## Finding the pressure that gives In4SbAsP2 (P-4m2) a target maximum zone-centre phonon frequency without LO shift

This workflow looks for the pressure that brings the maximum zone-centre phonon frequency without LO shift of In4SbAsP2 (P-4m2) to 364.23 cm⁻¹, with a tolerance of 3.00 cm⁻¹. The calculations use GFN1-xTB in tblite. Calculations are possible at 0, 2, 4, 6 and 8 GPa. Settings in between these values are not covered.

The search starts at 8 GPa, where the result is 399.96 cm⁻¹.

The first run used the setting at one end of the available range, and its result was too high. Only settings on one side of it remain, so the next run uses 6 GPa, which gives 382.76 cm⁻¹.

A linear estimate from the last two results places the target near 3.8 GPa. The next run is therefore at 4 GPa, the closest setting available, and it gives 364.70 cm⁻¹.

With this result inside the tolerance, the workflow stops, having used three runs in total.